Question: at what strain along [11-20] under uniaxial stress does the volume per atom of GaN (wurtzite) reach 11.68 Å³, within 0.01 Å³? I answered this with PBE calculations in the unnamed plane-wave code. There are no runs outside -1.2, 0, +1.2 and +2.4 %, so intermediate settings cannot be checked.

I began at 0 % and got 11.76 Å³. The last value is too high, and stretching a crystal usually gives it more volume. The next setting is therefore -1.2 %, with a result of 11.68 Å³. The target was 11.68 Å³, and this result is within the tolerance, which ends the search.